Using PET-MAD-S 1.6 in UPET 0.3.1, I calculated the elastic constant C33 for one candidate at a time, to find which of 13 crystals of space group P-4m2 that contain selenium reaches 49.4 GPa within 2.0 GPa. From earlier calculations, the mean nearest-neighbour distance of every candidate is already known. The values are as follows.

```json
[
  {"candidate": "Sr2CdSe2F2", "mean nearest-neighbour distance (Å)": 2.5668},
  {"candidate": "GaCuSe2", "mean nearest-neighbour distance (Å)": 2.4101},
  {"candidate": "MgCu2Se2", "mean nearest-neighbour distance (Å)": 2.5184},
  {"candidate": "ZnCdSe2", "mean nearest-neighbour distance (Å)": 2.5152},
  {"candidate": "MgCdSe2", "mean nearest-neighbour distance (Å)": 2.5953},
  {"candidate": "MgZnSe2", "mean nearest-neighbour distance (Å)": 2.4932},
  {"candidate": "CdPbSe2", "mean nearest-neighbour distance (Å)": 2.7479},
  {"candidate": "ZrSnSe4", "mean nearest-neighbour distance (Å)": 2.6423},
  {"candidate": "Cd4TeSeS2", "mean nearest-neighbour distance (Å)": 2.6104},
  {"candidate": "Ca2CdSe2F2", "mean nearest-neighbour distance (Å)": 2.4817},
  {"candidate": "MgHgSe2", "mean nearest-neighbour distance (Å)": 2.6062},
  {"candidate": "Hg4Te3Se", "mean nearest-neighbour distance (Å)": 2.7931},
  {"candidate": "InCuSe2", "mean nearest-neighbour distance (Å)": 2.4726}
]
```

For crystals of space group P-4m2 that contain selenium, earlier results indicate that the elastic constant C33 is mostly lower where the mean nearest-neighbour distance is larger. The choice of candidates followed this.

The search began with MgCdSe2, which gave 59.3 GPa. This value is too high. A larger mean nearest-neighbour distance was called for, so I chose ZrSnSe4, at 2.6423 Å, which gave 52.5 GPa. The result being too high, the next candidate was CdPbSe2, which has a larger mean nearest-neighbour distance (2.7479 Å). It gave 48.9 GPa. This is the crystal I was looking for, so the search ends here.